Reaching a chosen strain normal to the plane in FeNi (P4/mmm) by adjusting biaxial strain in the (001) plane

Calculations with r2SCAN in VASP are used to determine the biaxial strain in the (001) plane at which the strain normal to the plane of FeNi (P4/mmm) comes to 0.49 %, within a tolerance of 0.10 %. The settings available for the runs are limited to -1, -0.5, +0.5 and +1 %.

The first run, at +1 %, gives −1.06 %.

The result up to this point is too low. It is known that a crystal that is stretched in a plane usually gets thinner across it, so the setting has to be shifted accordingly, and with −0.5 % the calculation gives 0.50 %.

This lies within the tolerance of the target, so the search ends here.

By interpolating between the results, we estimate that 0.49 % exactly would correspond to about −0.490 %.